For Li (fcc), we search for the biaxial strain in the (111) plane that gives a Fermi velocity of 8.27 ×10⁵ m/s within 0.01 ×10⁵ m/s. The calculations use MS2 in GPAW. Calculations are possible at 0, +1, +2 and +3 % and at no intermediate or further settings.

We start at 0 % and obtain 8.20 ×10⁵ m/s. A first result below the target at the outermost setting leaves only one direction open. The search therefore turns to +2 % and finds 8.27 ×10⁵ m/s. The result meets the target within the tolerance, and the search stops after two runs.